A crystal with a chosen density among crystals of space group P4/mmm that contain oxygen

Among 8 crystals of space group P4/mmm that contain oxygen, we search for a density of 3.71 g/cm³, with a tolerance of 0.10 g/cm³. The density is calculated for one candidate after another, with PBEsol in the unnamed code. Below is the known mean atomic mass for each candidate.

```
candidate,mean atomic mass (u)
Ba2SrTi3O9,43
YBi2BrO4,81
Sr3ZrHf2O9,57
Ca2ZrHfO6,45
LuAl2GaO6,39
NaLaTi2O6,35
Li4SO,13
La2TiBiO6,63
```

I used a trend from earlier results for crystals of space group P4/mmm that contain oxygen. In these, a higher mean atomic mass mostly comes with a higher density.

First we calculate YBi2BrO4. It gives 7.96 g/cm³.

The value is too high, so the next crystal needs a lower mean atomic mass. We try NaLaTi2O6 (35 u) and get 5.09 g/cm³.

Fitting a straight line to the last two results, we expect the target at a mean atomic mass of about 13 u. The best match left is Li4SO, with 13 u. This gives 1.84 g/cm³.

After three runs, the search did not find the wanted crystal. Its mean atomic mass should lie between 13 u and 35 u, given the search rule and the results so far. We have no untried candidate with a mean atomic mass in that range. Of the crystals we tried, NaLaTi2O6 came closest, with 5.09 g/cm³.